Setting the pressure to reach a target lattice parameter b in GeSnO2 (Cmc2_1)

The aim was a lattice parameter b of 4.8042 Å for GeSnO2 (Cmc2_1), within 0.0050 Å, by varying the pressure. Calculations used rev-vdW-DF2 in VASP 6.6.1. Only 0, 1, 2 and 4 GPa are available as settings for the runs.

Starting at 1 GPa, we obtain 4.8732 Å. The current result is too high. Because pressure usually shortens the lattice parameters, the search moved to 4 GPa, which gave 4.8040 Å. This is within the tolerance, and the search ends.